The aim is to find the pressure that brings the mean nearest-neighbour distance of CdAu2Pt2Ge (P-6m2) to 2.690 Å, to within 0.001 Å. Each run is a calculation with PBE in Quantum ESPRESSO 7.5. Calculations are available only at 0, 1.5, 3 and 4.5 GPa.

At 3 GPa, the first calculation gives 2.699 Å. So far the value is too high. It is known that pressure usually brings the atoms closer together, and this points to 4.5 GPa as the next setting. The calculation there gives 2.691 Å. That is close enough to the target of 2.690 Å, and the search stops here.